The task is to find the share of Al replaced by In at which AlN (wurtzite) has a volume per atom of 12.832 Å³, within 0.300 Å³, using PET-MAD-S 1.6 calculations in UPET 0.3.1. The calculations can only be run at a fixed set of settings: 0, 25, 50, 75 and 100 %.

A first calculation is made at 0 %. It returns 10.407 Å³.

With the first run at a limit of the range and its value too low, the remaining candidates all lie on one side. Trying 50 % next gives 12.874 Å³.

With that, the target of 12.832 Å³ is met within the tolerance after two runs.

Strictly, interpolation between the runs suggests 12.832 Å³ is hit at about 49.1 %.